**Matching a target volume per atom within crystals that contain titanium**

Problem: which of 12 crystals that contain titanium has a volume per atom of 12.8 Å³, within 0.3 Å³? The volume per atom is calculated with PBE in VASP 6.6.1, one candidate at a time. The mean atomic mass of each candidate is already known:

| candidate | structure | mean atomic mass (u) |
|---|---|---|
| ZrHfTiMoSi8 | P2 | 53.18 |
| Ti3CN2 | P2_1/m | 30.60 |
| HfTiS4 | P2_1/m | 59.10 |
| Na2TiWO6 | R3 | 37.37 |
| TiMo3 | Fm-3m | 83.93 |
| TiHgN2 | P3m1 | 69.12 |
| TiCo2PdSi8 | P4/mmm | 41.40 |
| HfTiSi2O8 | P2 | 34.21 |
| Hf3TiW8 | R3m | 171.17 |
| ScTi3Al12 | P4mm | 32.02 |
| SrCaTiSnO6 | I-4 | 39.03 |
| ZrTiNb2Si4 | Pmmn | 54.66 |

For crystals that contain titanium, earlier results suggest that a higher mean atomic mass mostly comes with a larger volume per atom. The candidates are picked with this in mind.

Starting with HfTiS4, the result is 19.0 Å³. Above the target: a lower mean atomic mass is needed, and Ti3CN2, at 30.60 u, gives 9.8 Å³. From the last two results, a linear estimate points to a mean atomic mass of about 39.89 u. Of the remaining crystals, SrCaTiSnO6, at 39.03 u, is nearest. It gives 12.6 Å³. This is the crystal that was looked for, so the search ends here.